We want to find, among 9 crystals of space group P4mm, one whose elastic constant C12 is 66.1 GPa to within 3.0 GPa. Each candidate is calculated in turn with SevenNet-0+D3(BJ) in SevenNet. Below is the mean nearest-neighbour distance of every candidate as obtained in earlier calculations.

```
candidate	mean nearest-neighbour distance (Å)
SrZrI2O2	2.5685
SrTaNO2	2.1209
CaZrI2O2	2.5252
MgSn5O6	2.1774
LaBiI2O2	2.7140
BaZrI2O2	2.6223
BaTaNO2	2.1479
ZrPbI2O2	2.5829
MgPbO2	2.1003
```

The choice is guided by a pattern seen in earlier results for crystals of space group P4mm: a larger mean nearest-neighbour distance mostly comes with a lower elastic constant C12.

The first candidate is SrZrI2O2, and its elastic constant C12 comes out as 33.3 GPa. Below target. The next choice is MgSn5O6, with a smaller mean nearest-neighbour distance of 2.1774 Å. Its result is 67.1 GPa. This crystal therefore fulfils the search, which ends after two runs.